The question is at which biaxial strain in the (010) plane the volume per atom of Ge4Sn (R3m) reaches 26.4 Å³, to within 0.1 Å³. Calculations with MACE at the MACE-MPA-0 level are used to answer it. Calculations are, however, available only at -1.2, 0, +1.2 and +2.4 %, so the answer must be drawn from these settings alone.

We begin at 0 %, which gives 25.6 Å³. It is known that stretching a crystal usually gives it more volume. As the result obtained so far is too low, the search moves accordingly to +2.4 %, where the value is 26.4 Å³. The target of 26.4 Å³ is thereby met to within the tolerance, and the search stops here.